At what pressure does BiSb3Te3Se3 (R3m) reach a density of 6.791 g/cm³, within 0.040 g/cm³? I addressed this with a series of rev-vdW-DF2 calculations in VASP. Calculations can be carried out only at the following settings: 0, 1.5, 3, 4.5 and 6 GPa.

I began at 0 GPa and obtained 6.551 g/cm³. The value obtained so far was too low. Since pressure raises the density, I chose 1.5 GPa as the next setting, which gave 6.795 g/cm³. With this value inside the tolerance, I stopped the search after two runs in total. Interpolating between the runs, exactly 6.791 g/cm³ would be reached at about 1.48 GPa.